This search looks for a maximum atomic spin moment of 2.5 μB, within 0.2 μB, among 14 crystals of three elements, calculating one candidate at a time with PBE+U in VASP.

Earlier calculations give the volume per atom of each candidate:

| candidate | volume per atom (Å³) |
|---|---|
| Gd3Ag4Pb4 (C2/m) | 25.51 |
| NaMn7O12 (Im-3) | 10.27 |
| Eu2Zn5Pb (Cmcm) | 23.11 |
| GdCu3P3 (P6_3/mmc) | 17.46 |
| MgMn2O4 (Fddd) | 11.33 |
| Gd2Mg2Al (Fdd2) | 26.38 |
| KFeF4 (Cmcm) | 16.03 |
| MgNi4O6 (Cmcm) | 9.50 |
| Sr6Cr5O15 (C2) | 13.63 |
| RbGd2Si4 (Ima2) | 25.47 |
| Gd3AlNi8 (P6_3/mmc) | 15.07 |
| Fe6PtO8 (C2/m) | 14.65 |
| Eu2RuRe3 (P6_3/mmc) | 19.29 |
| Li2V4O11 (C2/m) | 11.79 |

Among crystals of three elements, earlier results link a larger volume per atom to a larger maximum atomic spin moment in most cases. The search uses this.

First calculated is Eu2Zn5Pb: 6.8 μB.

Since the result lies above the target, Li2V4O11 comes next, with a smaller volume per atom of 11.79 Å³. Its value is 0.0 μB.

Linear estimate: a volume per atom of about 15.95 Å³. Nearest remaining candidate: KFeF4, at 16.03 Å³, giving 4.4 μB.

A linear estimate gives a volume per atom of about 14.20 Å³ for the target. Among those left, Fe6PtO8 with 14.65 Å³ is closest, and its value is 3.8 μB.

Above the target. Next is Sr6Cr5O15, whose volume per atom is smaller at 13.63 Å³, giving 2.8 μB.

After five runs, the search stops without a result. The results and the search rule place the wanted volume per atom between 11.79 Å³ and 13.63 Å³. None of the untried candidates lies in this interval. The nearest value came from Sr6Cr5O15: 2.8 μB.